Share of Na replaced by Li and the mean nearest-neighbour distance of Na2CO3 (C2/m)

Calculations with PBEsol in Quantum ESPRESSO are used to determine the share of Na replaced by Li at which Na2CO3 (C2/m) has a mean nearest-neighbour distance of 1.58 Å, within 0.01 Å. Runs can be carried out at 0, 25, 50, 75 and 100 %, and at no other settings.

The search begins at 75 %, where the result is 1.55 Å.

A second run at 50 % serves to find the direction, as the first value is too low. This run yields 1.58 Å. That value is acceptable, and the search is complete.